Screening crystals that contain arsenic for a specified minimum direct gap

One candidate at a time, the minimum direct gap of 12 crystals that contain arsenic is calculated with WC in Elk 10.4.9 until one comes to 0.924 eV, within 0.030 eV. Geometries were taken from a prior relaxation with r2SCAN. Each candidate's mean atomic mass is available in advance, as listed here.

| candidate | mean atomic mass (u) |
|---|---|
| Al2InAsP2 (Imm2) | 50.94 |
| Al3Sb2As (I-4m2) | 66.56 |
| AlInAsP (R3m) | 61.92 |
| Ga2AsP (Pmn2_1) | 61.34 |
| Al3Sb2As (P3m1) | 66.56 |
| Al2AgAsSe2 (I-4m2) | 65.78 |
| B3AsP2 (Imm2) | 28.22 |
| Cs3As (Fm-3m) | 118.41 |
| AlInAs2 (P3m1) | 72.91 |
| Al2Ga3As5 (I-4m2) | 63.77 |
| AlInAsP (P3m1) | 61.92 |
| GaAlAs2 (R3m) | 61.64 |

Among crystals that contain arsenic, a higher mean atomic mass mostly goes with a smaller minimum direct gap, according to earlier results. The search uses this.

1. Starting with Al3Sb2As (P3m1) gives a minimum direct gap of 0.368 eV.
2. The value is below the target, so B3AsP2 comes next. Its mean atomic mass, 28.22 u, is lower, and its result is 1.739 eV.
3. The straight line through the last two results reaches the target at a mean atomic mass of about 51.01 u, and Al2InAsP2 (50.94 u) is closest among those left. It gives 1.135 eV.
4. A linear estimate from the last two results gives a mean atomic mass of about 58.88 u. The closest remaining candidate is Ga2AsP (61.34 u), which yields 0.944 eV.

The target value 0.924 eV is met by this crystal, and the search stops.